# Biaxial strain in the (111) plane required for a given minimum optical phonon frequency of AlN (rock salt)

This entry determines the biaxial strain in the (111) plane at which the minimum optical phonon frequency of AlN (rock salt) reaches 486 cm⁻¹, within 4 cm⁻¹, using PET-MAD-S 1.6 calculations in UPET 0.3.1. Runs exist for -1.6, -0.8, +0.8 and +1.6 % only.

Starting at −0.8 % yields 467 cm⁻¹. Since one run cannot show the direction, a second is made at +0.8 % after this low value. It returns 424 cm⁻¹.

The last two runs, joined by a straight line, point to roughly −1.51 %. −1.6 % is the closest setting available and yields 487 cm⁻¹. The search is complete after three runs, since the result lies within the tolerance.